Tuning the band gap of BiSbTe3 (P3m1) by pressure

For BiSbTe3 (P3m1), we seek the pressure giving a band gap of 0.36 eV, with a tolerance of 0.01 eV, from HSE06@PBE calculations carried out in GPAW. The geometries entering these calculations had been relaxed with r2SCAN+D3(BJ). Calculations are available only at 0, 0.5, 1 and 2 GPa.

We begin at 0 GPa, which gives 0.52 eV.

The first run sat at the edge of the available settings and exceeded the target. The search therefore moved inward to 0.5 GPa, where the result was 0.47 eV.

A straight line through the two most recent points meets the target near 1.60 GPa. The run at 2 GPa, the nearest possible setting, yields 0.36 eV.

This value falls within the tolerance, and no further runs are needed.